The aim is to find the biaxial strain in the (110) plane at which BaTiO3 (P4mm) has a minimum direct gap of 3.657 eV, within 0.020 eV. The runs use HSE06 in Quantum ESPRESSO 7.5. The crystal structures had been relaxed with r2SCAN before these calculations. Calculations are available only at -2.4, -1.6, -0.8 and 0 %.

The search starts at 0 %. This gives 3.743 eV.

A result that is too high at an extreme setting leaves settings on one side only. The search therefore continued with −0.8 %. This run gave 3.657 eV. This is close enough to the target. The search took two runs in all.